**Picking a crystal with a given electron affinity from films with (010) faces**

Using PBEsol in GPAW 26.7.0, we calculate the electron affinity of 9 films with (010) faces one by one until one comes within 0.10 eV of 3.72 eV.

The table below lists the band gap for each candidate, as found in earlier calculations.

```
candidate         crystal structure    film  band gap (eV)
CdHg2Te3(010)                  Imm2  13.8 Å            0.6
AlIn4As2P3(010)                  Cm   8.3 Å            1.2
PtGeO3(010)                      Cc  11.7 Å            0.4
Al2GaIn2As5(010)                 Cm   8.3 Å            1.1
Hg2SeS(010)                      Cm  10.6 Å            0.7
BaAg2SnSe4(010)                I222  11.1 Å            0.9
CaH2(010)                      Pnma   3.5 Å            3.2
NaHO(010)                    P2_1/m   8.4 Å            2.7
Sc2Sb2Te5Se(010)                 Cm   4.0 Å            0.9
```

In earlier results for films with (010) faces, the crystals with a smaller electron affinity were mostly the ones with a larger band gap, so we use the band gap to guide the search. First up is PtGeO3(010), with an electron affinity of 5.46 eV. To bring the value down, we choose a crystal with a larger band gap, namely NaHO(010) (2.7 eV). The result is 1.49 eV. Drawing a straight line through the last two points, the target should be near a band gap of 1.4 eV. We take AlIn4As2P3(010) (1.2 eV), the nearest one left, and get 4.03 eV. We stopped here without a match. Going by the results so far and the rule we searched with, the crystal we want should have a band gap between 1.2 eV and 2.7 eV, but none of the untried candidates falls in that range. The closest we got was AlIn4As2P3(010), at 4.03 eV.